At what biaxial strain in the (0001) plane is the minimum direct gap of Ga8Te3Se5 (P3m1) 0.671 eV, to within 0.040 eV? We find out with GLLB-SC calculations in GPAW 26.7.0. All structures were relaxed with r2SCAN+D3(BJ) before these calculations. Runs are possible only at 0, +1.5, +3 and +4.5 %.

The first run, at 0 %, gives 1.034 eV.

The first run uses the setting at one end of the range and gives a value that is too high. Only settings on one side remain, so +1.5 % comes next. It gives 0.678 eV. The result is close enough to the target of 0.671 eV. The search stops here.